The minimum direct gap of RbCl (rock salt) is to reach 6.661 eV, within 0.040 eV, by choice of the pressure. Runs use HSE06@PBE in GPAW. Geometries come from a prior relaxation with r2SCAN. Calculations can be run at 0, 1.5, 3, 4.5 and 6 GPa only.

First run at 1.5 GPa: 6.475 eV.

Too low, with no direction known from one run. A second run at 4.5 GPa yields 6.827 eV.

A straight line through the last two runs reaches the target at about 3.1 GPa. The nearest available setting, 3 GPa, gives 6.665 eV.

This is within the tolerance. The search is complete after three runs.